Calculations with PBEsol in VASP are used to determine the share of As replaced by P at which AlAs (wurtzite) attains a density of 3.097 g/cm³, to within 0.070 g/cm³. The calculations, however, can be carried out only at the settings 0, 12.5, 50, 87.5 and 100 %, and the answer must therefore be sought among these values.

A first calculation at 12.5 % yields 3.544 g/cm³.

Being too high, this calls for a change of setting, but its direction cannot be told from one run. A second run at 50 % gives 3.066 g/cm³.

With this value inside the tolerance, the search comes to an end.

Interpolating between the runs, one would reach exactly 3.097 g/cm³ at about 47.6 %.